The task is to find the share of Ge replaced by Cd at which the lattice parameter a of Ni2Ge (P6_3/mmc) reaches 4.028 Å, within 0.004 Å. This is answered by calculations with PBE in Quantum ESPRESSO 7.5. Calculations can be carried out only at the following settings: 0, 8.33, 16.67 and 25 %.

The search begins at 16.67 %, where the result is 4.081 Å. The value is too high, but the direction in which to move is not yet known. A second run is therefore made at 25 %, giving 4.104 Å. The result moved away from the target. The next run is therefore made at 8.33 %, on the other side, and gives 4.053 Å. A straight line through the last two runs reaches the target at about 0.2 %. The nearest available setting is 0 %, which gives 4.028 Å. The target is thus met within the tolerance, and the search concludes after four runs.

For reference, all runs are collected in the following table in the sequence in which they were made.

| share replaced (%) | a (Å) |
|---|---|
| 16.67 | 4.081 |
| 25 | 4.104 |
| 8.33 | 4.053 |
| 0 | 4.028 |